PBE calculations in VASP are used to find the strain along [010] under uniaxial stress at which Nb4AsP3 (C2) has a density of 6.93 g/cm³, to within 0.01 g/cm³. The available settings are -3, -2, -1 and 0 %, and no runs can be made at other values.

The first run, at 0 %, gives 6.83 g/cm³. The last result is too low, and stretching a crystal usually lowers its density. The next run therefore uses -1 % and gives 6.86 g/cm³.

The last two points put the target near -3.3 % on a straight line. Run at -3 %, the nearest available, gives 6.93 g/cm³. This meets the target: -3 %, with 6.93 g/cm³.